The question is which of 11 crystals of space group P2/m has a volume per atom of 20.2 Å³, within 0.4 Å³. It is answered by calculating the volume per atom of the candidates one by one, with LDA in SIESTA 5.4.2.

The table below gives the known mean atomic mass of all candidates.

```
candidate   mean atomic mass (u)
NbW2MoSi8                  65.10
NaZnO4                     25.39
Ti3W                       81.86
CoNi2Pd                    70.68
AgAuPt2                   173.75
CuWSe4                     93.88
Nb2O5                      37.97
Al4Se3S3                   44.10
ZrPtS4                     69.09
CoNi2Cu                    59.97
ZrSnTe2Se2                103.85
```

In earlier results for crystals of space group P2/m, crystals with a higher mean atomic mass mostly showed a larger volume per atom. Candidates are therefore picked with this trend in mind.

The search is started with NaZnO4. Its volume per atom comes out as 10.2 Å³. The value is too low. The next candidate is therefore ZrSnTe2Se2, whose mean atomic mass of 103.85 u is higher, and 28.2 Å³ is found for it. The next candidate is chosen with a straight line through the last two results, which meets the target at a mean atomic mass of about 68.98 u. This is closest to ZrPtS4 (69.09 u), which gives 18.7 Å³. A linear estimate from the last two results gives a mean atomic mass of about 74.58 u for the target. Among those left, CoNi2Pd is nearest with 70.68 u. It gives 11.2 Å³. For CoNi2Pd, the result moved away from the target rather than towards it. It can be seen that mean atomic mass is not the only thing that matters. The search is therefore carried on. A higher mean atomic mass should bring the value up, so CuWSe4 is chosen, with 93.88 u. Its result is 20.0 Å³. This crystal is therefore the one that was looked for, and the search is complete.